Searching crystals of two elements for a given Drude plasma energy

To find which of 12 crystals of two elements reaches a Drude plasma energy of 8.91 eV (within 0.20 eV), I ran LDA in FLEUR on one candidate after another. Before these calculations, the geometries had already been relaxed with PBEsol. Here is the Fermi velocity for each candidate, taken from earlier calculations:

| candidate | mean Fermi velocity (×10⁵ m/s) |
|---|---|
| NbRh (P4/mmm) | 6.2 |
| TiAl (P4/mmm) | 3.7 |
| CuPt (R-3m) | 7.5 |
| CaPd (CsCl type) | 6.3 |
| ZrN (rock salt) | 10.4 |
| SnSb (rock salt) | 13.5 |
| ZrH2 (I4/mmm) | 4.5 |
| AgAu (P4/mmm) | 12.0 |
| WC (WC type) | 5.3 |
| InPd (CsCl type) | 9.6 |
| TaC (rock salt) | 9.5 |
| TiC (rock salt) | 5.6 |

I chose the next candidate using a trend from earlier results: for crystals of two elements, a higher Fermi velocity mostly means a higher Drude plasma energy. I began with CaPd. Its Drude plasma energy comes out at 4.65 eV. The value is too low, so AgAu is tried next for its higher Fermi velocity of 12.0 ×10⁵ m/s. It gives 8.34 eV. A straight line through the last two results puts the target at a Fermi velocity of about 12.9 ×10⁵ m/s. Of the candidates left, SnSb comes nearest with 13.5 ×10⁵ m/s, and it gives 8.98 eV. This crystal is the one I was searching for.